# Log: screening crystals of space group I-42m by minimum direct gap

Using HSE06@PBE in GPAW, I compute the minimum direct gap of one candidate after another among 10 crystals of space group I-42m until one is at 3.249 eV to within 0.200 eV. Geometries: relaxed earlier with LDA, then kept fixed for these calculations.

The mean atomic mass is already known for every candidate and is listed below.

```
candidate,mean atomic mass (u)
Cs2RbTaSe8,97.00
NaAg2SbS4,61.09
Cs2RbTaO8,55.02
LuYAl2O6,41.38
LaLuAl2O6,46.38
NaNbAg2S4,57.48
Zn2GeS4,47.38
NaAg2PS4,49.74
AlGa6InAs8,72.47
Rb3TaO8,47.11
```

From what I have seen before for crystals of space group I-42m, the minimum direct gap tends to fall as the mean atomic mass rises. I pick candidates on that basis.

The first candidate is NaAg2SbS4, and its minimum direct gap comes out as 1.647 eV.

Too low. I moved to Zn2GeS4, whose mean atomic mass is lower (47.38 u), and got 3.610 eV.

A straight line through the last two results puts the target at a mean atomic mass of about 49.90 u. Among those left, NaAg2PS4 comes nearest (49.74 u), and it gives 3.248 eV.

This is within tolerance, so the search ends here after three runs.